I am looking for a crystal among 11 crystals that contain cadmium whose band gap is 1.445 eV, give or take 0.060 eV. Each candidate is calculated separately with PBE in GPAW. The table below lists the formation energy of each candidate from earlier calculations.

```
candidate	formation energy (eV/atom)
Mn3Zn2CdTe6 (P312)	-0.10
ZnCdAs4 (F222)	-0.09
CdAs (NiAs type)	0.16
CaMgCdS3 (P-62m)	-1.23
Mg9ZnCd2O12 (C2/m)	-2.25
CdPbAs2 (P-4m2)	0.01
Mg5Cd5Se8S2 (Cm)	-0.96
Cd4TeS3 (Pmm2)	-0.59
Cd2PbSe3 (I-4m2)	-0.52
CdPb2Te2Se (P3m1)	-0.34
Cd5Se2S3 (Cm)	-0.64
```

Earlier results for crystals that contain cadmium show that those with a higher formation energy mostly have a smaller band gap. This relation guides the choice among the candidates.

The first candidate is CdAs, with a band gap of 0.000 eV. The value lies below the target, which points to a lower formation energy. The next candidate is CaMgCdS3, with -1.23 eV/atom, and it yields 1.597 eV. The straight line through the last two results meets the target near a formation energy of -1.10 eV/atom, so I ran Mg5Cd5Se8S2, whose formation energy of -0.96 eV/atom is the closest left. It gives 1.235 eV. Result: no match. Based on the results so far and the search rule, the crystal I am looking for should have a formation energy between -1.23 eV/atom and -0.96 eV/atom, but none of the untried candidates falls in that range. The closest was CaMgCdS3, at 1.597 eV. Total effort: three runs.